**Which of the crystals of space group P3m1 has the band gap I am after**

Goal: among 11 crystals of space group P3m1, one with a band gap of 1.199 eV, within 0.060 eV. I run optB88-vdW in Quantum ESPRESSO 7.5 on the candidates one after the other. The crystal structures had been relaxed with PBE before these calculations. For each candidate I already have the mean atomic mass:

```json
[
  {"candidate": "MgZnSeS", "mean atomic mass (u)": 50},
  {"candidate": "Ti3Ge2SnC2", "mean atomic mass (u)": 54},
  {"candidate": "ZnCdSeS", "mean atomic mass (u)": 72},
  {"candidate": "Si3Ge2SnC2", "mean atomic mass (u)": 47},
  {"candidate": "ZnHgSeS", "mean atomic mass (u)": 94},
  {"candidate": "Ge2SnPb3C2", "mean atomic mass (u)": 114},
  {"candidate": "MgZn3O4", "mean atomic mass (u)": 36},
  {"candidate": "Zr3CoNi2Si3", "mean atomic mass (u)": 59},
  {"candidate": "Mg3Se2S", "mean atomic mass (u)": 44},
  {"candidate": "Cd3Se2S", "mean atomic mass (u)": 88},
  {"candidate": "Al2GaAs2P", "mean atomic mass (u)": 51}
]
```

Earlier results for crystals of space group P3m1 show that those with a higher mean atomic mass mostly have a smaller band gap. I use this to choose the next candidate. I started with ZnHgSeS and got 0.000 eV. The result is below the target, so I picked Zr3CoNi2Si3, with a lower mean atomic mass of 59 u. Result: 0.000 eV. Below target. Next candidate: MgZn3O4, mean atomic mass 36 u, which is lower. It gives 1.181 eV. Close enough to 1.199 eV. This is the one.